Among crystals that contain tantalum, one with the right Debye temperature

One by one, 12 crystals that contain tantalum can be calculated with PET-OMat-S in UPET. The question is which of them has a Debye temperature of 523.23 K, within 10.00 K.

The following table lists the mean nearest-neighbour distance of the candidates, known from earlier calculations.

```
candidate    structure  mean nearest-neighbour distance (Å)
TiTaN2           P-6m2                                2.166
TaNb3PN3            Pm                                2.286
Zr2TaC        P6_3/mmc                                2.497
TaN              P-62m                                2.095
TiTaSi2Ge2        F222                                2.595
TaNbMo3            R3m                                2.754
ZrTa5C6          P-3m1                                2.244
Li2TaSbO6          R-3                                1.981
TiTa2Nb2WN6        P-6                                2.074
TaW2Mo           F-43m                                2.776
Ta2WMo2           Fmmm                                2.742
TaGeC2            P3m1                                2.035
```

Within crystals that contain tantalum, earlier results link a larger mean nearest-neighbour distance to a lower Debye temperature in most cases. That link steers the choice.

First up is Zr2TaC, which gives 317.07 K. The value falls short, which calls for a smaller mean nearest-neighbour distance. Next comes Li2TaSbO6, with 1.981 Å, and it yields 593.57 K. The last two results, taken along a straight line, suggest a mean nearest-neighbour distance of about 2.112 Å. Among the remaining candidates, TaN with 2.095 Å lies closest. Its result is 523.53 K. That matches the target of 523.23 K within the tolerance, so the search ends with this crystal.